For CoSi2 (fluorite), the share of Si replaced by Cd is sought at which the lattice parameter a equals 5.366 Å to within 0.010 Å. The runs are done with r2SCAN in the unnamed plane-wave code. The available settings are limited to 0, 6.25, 12.5 and 25 %.

The search starts at 25 %, which gives 5.546 Å. With the extreme setting, the first result was too high. The search therefore continued on the one remaining side with 12.5 %, which gave 5.431 Å. A linear estimate from the last two results puts the target near 5.4 %. The closest setting is 6.25 %, which gives 5.373 Å. This lies within the tolerance of the target, so the search ends.